Solution: the biaxial strain in the (001) plane needed for a given density of GaAlAs2 (P-4m2)

The task is to find the biaxial strain in the (001) plane at which GaAlAs2 (P-4m2) has a density of 4.645 g/cm³, to within 0.010 g/cm³. The density is calculated with PBEsol in VASP. Runs are possible at -4.5, -3, -1.5 and 0 % and at no other setting.

Starting at 0 %, we obtain 4.488 g/cm³. The value so far is too low. Since stretching a crystal usually lowers its density, the next setting to try is −1.5 %, which gives 4.560 g/cm³. From a straight line through the two latest points, the target should be near −3.3 %. At −3 %, the nearest possible setting, we get 4.639 g/cm³. That result is close enough to 4.645 g/cm³, and the search stops after three runs.

The runs described so far are summarised in the following table, in the order they were made.

```
strain (%)  density (g/cm³)
0                     4.488
−1.5                  4.560
−3                    4.639
```